Searching among crystals of space group R3m for a crystal with a chosen volume per atom

Among 11 crystals of space group R3m, the aim is to find a crystal with a volume per atom of 25.5 Å³, within 0.6 Å³. Each candidate is calculated in turn, using r2SCAN in GPAW 26.7.0. For all candidates the mean atomic mass is known in advance, as the following table shows.

| candidate | mean atomic mass (u) |
|---|---|
| HfTiWC2 | 87 |
| KBrO3 | 33 |
| HgCdSe2 | 118 |
| ZnCdTe2 | 108 |
| KGeI3 | 98 |
| KClO3 | 25 |
| KIO3 | 43 |
| AlInAs2 | 73 |
| CdPbTeS | 120 |
| SiSn3 | 96 |
| RbClO3 | 34 |

The choice is guided by earlier results for crystals of space group R3m, where the volume per atom is mostly larger when the mean atomic mass is higher.

Beginning with KIO3, the workflow obtains a volume per atom of 17.9 Å³. Since the result lies below the target, a crystal with a higher mean atomic mass is taken next: AlInAs2, at 73 u, which gives 25.5 Å³. This crystal is therefore the one the search was looking for, and the search ends after two runs.